This section describes a search for the strain along a shortest lattice vector under uniaxial stress at which the calculated band gap of CdSnSe2 (single layer) equals 1.135 eV within 0.010 eV. All runs used PBE as implemented in GPAW 26.7.0. Runs are available at 0, +0.75, +1.5 and +3 % and at no other settings.

The first run, at 0 %, gives 1.388 eV. Since the first run was made at an extreme setting and the value obtained was too high, the remaining settings all lie on one side. Of these, +0.75 % is the next, and it gives 1.317 eV. From the last two runs, a linear estimate puts the target at approximately +2.67 %. At +3 %, the closest available setting, the value is 1.136 eV. With the target of 1.135 eV now matched within the tolerance, the search ends after three runs.